## Setting the volume per atom of HfSnO4 (P-4m2) by variation of pressure

For HfSnO4 (P-4m2), the pressure was sought at which the volume per atom equalled 10.417 Å³ to within 0.050 Å³. The volume per atom was calculated with MACE-MPA-0 using MACE. The calculations were restricted to 0, 5, 10, 15 and 20 GPa, and no other settings were available.

A first calculation was carried out at 0 GPa and gave 11.506 Å³. The current value was too high, and because pressure lowers the volume per atom, the search turned to the side this implied. At 5 GPa the result was 11.175 Å³.

Drawing a straight line through the two most recent results gave an estimate of about 16.5 GPa. At 15 GPa, the nearest setting available, the value was 10.665 Å³. A linear estimate from the last two runs placed the target near 19.9 GPa. The run was made at the closest available setting, 20 GPa, and gave 10.452 Å³. The search was completed at 20 GPa, where the value of 10.452 Å³ met the target.